# Search over pressure for the lattice parameter a of La2TeS2 (I4/mmm)

The aim was a lattice parameter a of 4.4797 Å for La2TeS2 (I4/mmm), with a tolerance of 0.0080 Å, reached by varying the pressure. All runs were done in Quantum ESPRESSO 7.5 at the PBEsol level. Runs were available for 0, 2, 4 and 6 GPa, and only for these.

The first run, at 0 GPa, gave 4.5363 Å.

4 GPa was run next and gave 4.4242 Å. It lay on the side indicated by physics, since pressure usually shortens the lattice parameters and the value so far had been too high.

A straight line through the last two runs reached the target at about 2.0 GPa. The nearest available setting was 2 GPa, which gave 4.4750 Å.

The search ended here, since the result was within the tolerance.